I looked for a crystal with a minimum direct gap of 4.223 eV, within 0.100 eV, among 9 crystals that contain calcium, working through them one at a time with HSE06 in the unnamed code. For every candidate the mean atomic mass was already available, as the table below shows.

<table>
<tr><th>candidate</th><th>mean atomic mass (u)</th></tr>
<tr><td>Sr3CaO4 (Pm-3m)</td><td>45.9</td></tr>
<tr><td>CaHfN2 (I4_1/amd)</td><td>61.6</td></tr>
<tr><td>CaSiAs2 (I-42d)</td><td>54.5</td></tr>
<tr><td>CaWS4 (I4_1/a)</td><td>58.7</td></tr>
<tr><td>CaInAgSe3 (Cm)</td><td>83.3</td></tr>
<tr><td>Ca2GaAgTe4 (I-42m)</td><td>96.0</td></tr>
<tr><td>CaCd3O4 (Pm-3m)</td><td>55.2</td></tr>
<tr><td>Ca2Ge3O8 (C2/m)</td><td>32.8</td></tr>
<tr><td>Ca2ScBiO6 (R-3)</td><td>43.0</td></tr>
</table>

Among crystals that contain calcium, a higher mean atomic mass has mostly gone with a smaller minimum direct gap in earlier results, which helped decide which candidate to try. My first choice was Ca2Ge3O8, and its minimum direct gap turned out to be 5.410 eV. Being too high, the result pointed to a crystal with a higher mean atomic mass. That was Ca2ScBiO6, at 43.0 u, with a result of 4.275 eV. That makes this crystal the one being looked for, and the search stops here.